The strain along [001] under uniaxial stress is varied until the volume per atom of Nb2O5 (C2/m) equals 17.89 Å³ to within 0.02 Å³. Each run is a calculation with PBEsol in CP2K 2026.2. The set of admissible settings is restricted to 0, +1, +2 and +3 %.

A first calculation is carried out at 0 %. It gives 17.78 Å³. The present value is too low. As stretching a crystal usually gives it more volume, the appropriate next setting is +2 %. The calculation at this setting gives 18.00 Å³. From the last two points, a linear estimate puts the target at roughly +1.0 %. Using +1 %, the nearest available setting, the calculation gives 17.89 Å³. The deviation from 17.89 Å³ is within the tolerance. The search is therefore complete after three runs.